Which of the crystals that contain lithium has the wanted density

The target was a density of 13.475 g/cm³, within 0.400 g/cm³. The candidates were 12 crystals that contain lithium. I calculated one at a time, with optB86b-vdW in VASP. Each candidate's mean atomic mass was already available:

```
candidate,structure,mean atomic mass (u)
LiGaGe,half-Heusler,49.8
LiTa3,Pm-3n,137.4
Li2GaIr,F-43m,69.0
LiCd2Pt,Heusler,106.7
LiCdAu6,P4/mmm,162.6
LiCl,CsCl type,21.2
Li2ScRhO4,P-3m1,28.2
Li2Ga2SiGe,P-4m2,42.3
Li2AlRhO4,P-3m1,26.0
LiY2MgNi,Cmmm,53.5
Li2InIr,F-43m,80.2
LiGaSi,half-Heusler,34.9
```

Earlier results help here. For crystals that contain lithium, those with a higher mean atomic mass mostly show a higher density. So the mean atomic mass guides the search.

Li2InIr came first, with a result of 8.592 g/cm³. The result was below the target. So I went to a higher mean atomic mass and chose LiTa3 (137.4 u). That gave 13.441 g/cm³. That matches 13.475 g/cm³ within the tolerance. This is the one. It took two runs.